### Minimum direct gap across crystals of space group Cm: progress toward a match

The question for this part of the work was which of 14 crystals of space group Cm reaches a minimum direct gap of 2.9 eV, within 0.1 eV. We answered it with r2SCAN calculations in GPAW 26.7.0, one candidate after another. Earlier calculations have already given the formation energy for every candidate, and these values are collected in the following table.

```json
[
  {"candidate": "In2AsP", "formation energy (eV/atom)": -0.387},
  {"candidate": "ZnCd3Se2S2", "formation energy (eV/atom)": -0.807},
  {"candidate": "Ge6Te5Se", "formation energy (eV/atom)": -0.054},
  {"candidate": "Cd7Te5SeS", "formation energy (eV/atom)": -0.611},
  {"candidate": "ZrTi2Pb3O9", "formation energy (eV/atom)": -2.586},
  {"candidate": "Zr3Hf3N4O6", "formation energy (eV/atom)": -2.945},
  {"candidate": "AlIn5P6", "formation energy (eV/atom)": -0.440},
  {"candidate": "Al3Ga4As7", "formation energy (eV/atom)": -0.531},
  {"candidate": "Ge3Sn2Se4S", "formation energy (eV/atom)": -0.247},
  {"candidate": "Al3B5N8", "formation energy (eV/atom)": -1.076},
  {"candidate": "Y3Sc2Al3N8", "formation energy (eV/atom)": -1.649},
  {"candidate": "CdSiO3", "formation energy (eV/atom)": -1.953},
  {"candidate": "Al2In3As3P2", "formation energy (eV/atom)": -0.497},
  {"candidate": "Al5In2As6P", "formation energy (eV/atom)": -0.568}
]
```

For crystals of space group Cm, previous results indicate that the minimum direct gap tends to be smaller where the formation energy is higher, and the choice of the next candidate followed this trend. We began with CdSiO3 and obtained a minimum direct gap of 0.4 eV. Since the value lay below the target, the next candidate was Zr3Hf3N4O6, which has a lower formation energy of −2.945 eV/atom, and its calculation returned 3.5 eV. Drawing a straight line through the two most recent results points to a formation energy of roughly −2.753 eV/atom. Among the candidates left, ZrTi2Pb3O9 lies closest, at −2.586 eV/atom, and its calculation returned 3.0 eV. That matches the target of 2.9 eV, and the search was complete.